Finding the biaxial strain in the (001) plane at which PrO2 (fluorite) attains a chosen density

This section concerns the biaxial strain in the (001) plane needed for the density of PrO2 (fluorite) to reach 7.58 g/cm³, within a tolerance of 0.01 g/cm³. I ran PBEsol calculations in VASP at successive settings. Calculations can be carried out only at the following settings: -1.5, -1, -0.5 and 0 %.

The initial calculation at -1.5 % resulted in 7.63 g/cm³.
Given that stretching a crystal usually lowers its density, and that the value so far was too high, the appropriate next setting was -0.5 %. At this setting I found 7.53 g/cm³.
The last two runs, joined by a straight line, point to about -1.00 %. At -1 %, the closest available setting, I obtained 7.58 g/cm³.
With this value inside the tolerance, I stopped the search after three runs in total.